Runs with PET-OMat-S+D3(BJ) in UPET search for the biaxial strain in the (0001) plane that brings the volume per atom of Al4Sb3As (R3m) to 27.9 Å³, within 0.1 Å³. At 0, +1, +2 and +3 % a run is possible, and at no other setting.

Starting at 0 % yields 27.5 Å³. The value so far is too low. Since stretching a crystal usually gives it more volume, the next setting is +1 %. It gives 27.9 Å³. This lies within the tolerance. Done in two runs.